Setting the share of Si replaced by Ga for a given lattice parameter c of NiPdSi2 (P2_1/m)

The question is at which share of Si replaced by Ga the lattice parameter c of NiPdSi2 (P2_1/m) reaches 6.050 Å, within 0.002 Å. It is answered by MACE-MPA-0 calculations in MACE 0.3.16. Runs can be performed at the following settings only: 0, 6.25, 12.5 and 25 %.

A first run at 6.25 % gives 6.016 Å.

This lies below the target. To see which way to go, a second run is made at 25 %, which gives 6.049 Å.

Since the tolerance is satisfied, the search stops at this point, after two runs.